# A target band gap among films with (010) faces that contain nitrogen

The goal is a band gap of 0.656 eV, with a tolerance of 0.040 eV, among 8 films with (010) faces that contain nitrogen. We work through them one by one with PBEsol calculations in VASP 6.6.1.

So before starting, here is the mean nearest-neighbour distance of each candidate, as found in earlier calculations.

```
candidate      crystal structure    film  mean nearest-neighbour distance (Å)
Si2GeN4(010)              P2_1/m   6.0 Å                               1.6916
InAlN2(010)               Pmc2_1  17.3 Å                               1.9462
AlGa2N3(010)                Immm   6.2 Å                               2.0534
ScInN2(010)                 C2/m   6.5 Å                               2.1210
Ti2Mo2CN(010)               Imm2   6.3 Å                               2.0140
ZrMo2N3(010)              Cmc2_1   7.5 Å                               2.1202
Hf2CN(010)                  Pmmn   6.8 Å                               2.2165
Ti2Al2CN(010)               Imm2   4.2 Å                               2.0471
```

Among films with (010) faces that contain nitrogen, a larger mean nearest-neighbour distance has mostly gone with a smaller band gap in earlier results, so we can use the mean nearest-neighbour distance as a guide.

Let's begin with Ti2Al2CN(010). Its band gap is 0.000 eV. We're under the target, so the next candidate should have a smaller mean nearest-neighbour distance. InAlN2(010) has 1.9462 Å, and it comes out at 0.991 eV. A linear estimate from the last two results points to a mean nearest-neighbour distance of roughly 1.9803 Å. So we take Ti2Mo2CN(010), whose mean nearest-neighbour distance is 2.0140 Å, and get 0.000 eV. So where does that leave us? Going by the results so far and the rule we used to steer the search, the crystal we want should have a mean nearest-neighbour distance somewhere between 1.9462 Å and 2.0140 Å. None of the candidates we haven't tried yet falls in that window. The closest we got was InAlN2(010), at 0.991 eV, so after three runs this is where the search ends without a match.